## Matching a required lattice parameter b of Te2SO9 (Cmmm) through the pressure

This search looked for the pressure that gave Te2SO9 (Cmmm) a lattice parameter b of 11.869 Å, within 0.020 Å. The lattice parameter b was calculated with PBE, using VASP 6.6.1. Runs were possible only at the settings 0, 4, 8 and 16 GPa, so the calculations were limited to these values.

A first run was made at 0 GPa. It gave 12.019 Å. At this point the value was too high. From physics, pressure usually shortens the lattice parameters. Following this, 8 GPa was run next and gave 11.756 Å.

The last two runs, joined by a straight line, pointed to about 4.6 GPa. Since the nearest available setting was 4 GPa, the run was made there. It gave 11.876 Å. This was within the tolerance of the target, so the search ended.